Goal: find the biaxial strain in the (10-10) plane that brings the band gap of Si5SnC6 (P3m1) to 1.357 eV, give or take 0.030 eV. Method: HSE03, code: VASP 6.6.1. We did not relax the structures again here. They come from an earlier relaxation with PBEsol. Only -3.6, -2.4, -1.2 and 0 % are available as settings for a run.

We start at -1.2 % and get 1.189 eV. We are below the target and do not yet know which way to move. So the next run is at 0 %, which gives 1.344 eV. Target reached: 0 % gives 1.344 eV, close enough to 1.357 eV.